## Finding the pressure that gives GeSn4Te3S2 (I4mm) the wanted density

Question: which pressure brings the density of GeSn4Te3S2 (I4mm) to 5.83 g/cm³, within 0.01 g/cm³? We use r2SCAN calculations in VASP to find out. The available settings are 0, 0.5, 1 and 1.5 GPa. No other values can be used.

At 0 GPa, the first run gives 5.68 g/cm³. The current value is too low. Because pressure raises the density, the next setting is 1 GPa. This run gives 5.83 g/cm³. This lies within the tolerance. The search took two runs.